Among 10 crystals that contain silicon, one with a minimum direct gap of 0.675 eV, within 0.090 eV, is sought. Candidates are calculated one at a time with r2SCAN+SOC in VASP 6.6.1. The volume per atom of each candidate is known from earlier calculations:

| candidate | structure | volume per atom (Å³) |
|---|---|---|
| SiGeSn2 | P-4m2 | 28.04 |
| SiGe | wurtzite | 21.39 |
| SiGe | zinc blende | 21.41 |
| Si3As4 | P-43m | 21.59 |
| GeSiC2 | P-4m2 | 11.17 |
| Mg2Si | antifluorite | 21.12 |
| SiPbC2 | P-4m2 | 13.95 |
| SiSnC2 | P-4m2 | 12.99 |
| SiC | zinc blende | 10.33 |
| SiSn | wurtzite | 27.33 |

For crystals that contain silicon, earlier results link a larger volume per atom mostly to a smaller minimum direct gap. The search uses this to choose candidates. First candidate: SiSnC2, giving 2.337 eV. Too high. Next is SiGe (wurtzite), whose volume per atom is larger at 21.39 Å³, giving 0.716 eV. This crystal meets the target 0.675 eV within the tolerance and ends the search after two runs.